This memo describes a search for the share of Sr replaced by Ba at which SrCuO2 (Cmcm) has a lattice parameter a of 3.92 Å, within 0.02 Å. Each run is a calculation with PBEsol in VASP 6.6.1. Calculations can be run only at the following settings: 0, 25, 50, 75 and 100 %.

The first run, at 0 %, gives 3.58 Å. The starting setting sat at the edge of what is available, and the value it produced is too low. That leaves only settings on one side. Running 50 % next gives 3.77 Å.

A linear estimate from the last two runs puts the target at about 89 %. We run the nearest available setting, 100 %, and get 3.93 Å. This meets the tolerance, and no further runs are needed.